At which biaxial strain in the (0001) plane does AlF3 (R-3c) have an isotopically pure lattice thermal conductivity at 300 K of 17.7 W/(m K)? A deviation of up to 0.2 W/(m K) is accepted. The search uses PET-OMat-S calculations run in UPET 0.3.1. Calculations can be performed at -3, -1.5, 0 and +1.5 % and at no other setting.

The first setting is 0 %. It yields 16.4 W/(m K). The value falls short of the target. One result does not fix the direction. A second run at −3 % yields 18.8 W/(m K). A straight line through the last two runs reaches the target at about −1.6 %. The nearest available setting is −1.5 %. It gives 17.6 W/(m K). This lies within the tolerance. The search ends after three runs.

The following table gives every run described so far. The rows follow the order in which the runs were made.

```
strain (%),"lattice thermal conductivity at 300 K, single isotopes (W/(m K))"
0,16.4
-3,18.8
-1.5,17.6
```